Aim: find the pressure at which VSi5C6 (P-4m2) has a lattice parameter c of 13.2222 Å, within 0.0090 Å. Method: PET-OMat-S, run in UPET. Calculations are limited to 0, 2.5, 5, 7.5 and 10 GPa.

The first run, at 0 GPa, gives 13.3615 Å. So far the result is too high. It is known that pressure usually shortens the lattice parameters. The search therefore moves to 5 GPa, which gives 13.2620 Å. Drawing a straight line through the last two results puts the target near 7.0 GPa. At 7.5 GPa, the nearest available, the value is 13.2164 Å. This is close enough, and the search ends.